To find a crystal among 11 sheets that contain sulfur whose energy above the bulk equals 0.800 J/m² within 0.009 J/m², we calculated the energy above the bulk candidate by candidate using PBE+D3(BJ) in VASP. The candidates and their mean nearest-neighbour distance, taken from earlier calculations, are summarised in the following table.

| candidate | form | mean nearest-neighbour distance (Å) |
|---|---|---|
| HfSnTe3S | single layer | 2.7518 |
| ScNbS4 | 2 layers | 2.4599 |
| ScNbPS2 | 2 layers | 2.4843 |
| WMo3S8 | 2 layers | 2.4010 |
| VSnSeS3 | single layer | 2.4256 |
| HfSnS4 | 2 layers | 2.5492 |
| Ga4Te2SeS | 2 layers | 2.4741 |
| HfPtS4 | single layer | 2.4428 |
| HfSn2SeS5 | single layer | 2.5677 |
| W4TeS7 | single layer | 2.4359 |
| Al2CuS4 | single layer | 2.2497 |

Earlier results for sheets that contain sulfur show that those with a larger mean nearest-neighbour distance mostly have a lower energy above the bulk, and this trend guided the choice among the candidates.

The initial calculation, for W4TeS7, gives 0.539 J/m².

This is below the target, so we turned to a crystal with a smaller mean nearest-neighbour distance, namely Al2CuS4 (2.2497 Å), which gives 0.799 J/m².

Its value matches the target of 0.800 J/m² within the tolerance, so this is the crystal that was sought.